Among 12 crystals of space group P6_3/mmc, we look for one with a linear thermal expansion coefficient at 300 K of 4 ×10⁻⁶/K, within 1 ×10⁻⁶/K. Each candidate is calculated in turn, using PBEsol in VASP.

We already have the Debye temperature for each candidate from previous calculations:

```
candidate  elastic Debye temperature (K)
GaAuO2                            347.91
TaBeSi                            511.58
NaNbS2                            447.41
TiN                               698.98
ZrBeSi                            670.44
KCuTe                             231.14
LiO                               782.69
KZnP                              348.84
KLiTe                             222.12
K3Sb                              162.11
MoB2                              890.24
LiNbO2                            679.13
```

In earlier results for crystals of space group P6_3/mmc, candidates with a higher Debye temperature have mostly had a smaller linear thermal expansion coefficient at 300 K, which points the search in a useful direction. We calculate ZrBeSi first and obtain 7 ×10⁻⁶/K. Too high. The next candidate, LiO, has a higher Debye temperature (782.69 K) and gives 24 ×10⁻⁶/K. Contrary to the rule of thumb, LiO takes us further from the target. The Debye temperature is clearly not the only factor, and the search goes on. To bring the value down, we pick MoB2, whose Debye temperature of 890.24 K is higher. This yields 4 ×10⁻⁶/K. That matches 4 ×10⁻⁶/K within the tolerance, so this crystal is the one sought, found after three runs.